Among 8 crystals of space group R-3m, one was sought whose minimum direct gap came to 0.552 eV, to within 0.100 eV. The candidates were calculated one by one with PBE, using Quantum ESPRESSO. The calculations started from structures that had already been relaxed with PBEsol. The table below lists the mean atomic mass of the candidates, which was known before the search began.

```
candidate  mean atomic mass (u)
HgPtF6                     63.7
KYO2                       40.0
LiCoSe2                    56.0
KInS2                      54.5
InAlN2                     42.5
SnPb4Te5                  158.6
KYS2                       48.0
KCu3O2                     43.6
```

The selection was guided by earlier results for crystals of space group R-3m, in which the minimum direct gap was mostly smaller where the mean atomic mass was higher.

For KYS2, the first candidate, the minimum direct gap was 2.984 eV. The result exceeded the target, and a candidate with a higher mean atomic mass was chosen, HgPtF6 at 63.7 u. This gave 1.650 eV. The value lay above the target. The next candidate therefore had a higher mean atomic mass: SnPb4Te5, with 158.6 u, which gave 0.535 eV. It was thus the crystal that had been looked for, with a result matching the target of 0.552 eV.